For CoBC (P-6m2), we search for the pressure that gives a volume per atom of 7.45 Å³, within 0.01 Å³. Each run uses PBEsol in SIESTA. Only 0, 1.5, 3 and 6 GPa are available as settings for the runs.

At 0 GPa, the first calculation yields 7.53 Å³.

So far the result is too high. We know that pressure lowers the volume per atom, so the next run uses 1.5 GPa and gives 7.48 Å³.

A straight line through the last two points meets the target at roughly 2.4 GPa. At 3 GPa, the nearest setting, we get 7.44 Å³.

With this result inside the tolerance, the search is complete.